# Formation energy among crystals that contain titanium

Goal: a formation energy of 0.45 eV/atom, within 0.10 eV/atom. Candidates: 11 crystals that contain titanium. Method: PBE in GPAW, one candidate per run.

The volume per atom of every candidate is known from earlier calculations. Here they are.

| candidate | structure | volume per atom (Å³) |
|---|---|---|
| HfTiO4 | P-4m2 | 10.761 |
| Ti3TaSi4 | Pm | 15.037 |
| TiP | P6_3/mmc | 15.535 |
| TiSnPbC | P3m1 | 21.474 |
| HfTiSi3Ge | C2 | 15.768 |
| TiAlIr | P3m1 | 15.380 |
| TiAlWMo | F-43m | 15.734 |
| Zr3TiO8 | Amm2 | 11.172 |
| TiMoCN | R3m | 10.075 |
| TiTaVC | R3m | 13.878 |
| TiMoSi2 | Pmc2_1 | 14.540 |

Among crystals that contain titanium, earlier results link volume per atom and formation energy. A larger volume per atom mostly means a higher formation energy. We pick candidates on that basis. The first candidate is TiAlWMo. Its formation energy comes out as -0.12 eV/atom. Below the target. The next candidate, HfTiSi3Ge, has a larger volume per atom of 15.768 Å³. It gives -0.47 eV/atom. The result for HfTiSi3Ge moved away from the target. This goes against the rule of thumb. So the volume per atom is not all that counts. The search goes on. To bring the value up, we go to a larger volume per atom. The candidate TiSnPbC, at 21.474 Å³, gives 0.48 eV/atom. This is the crystal we were looking for.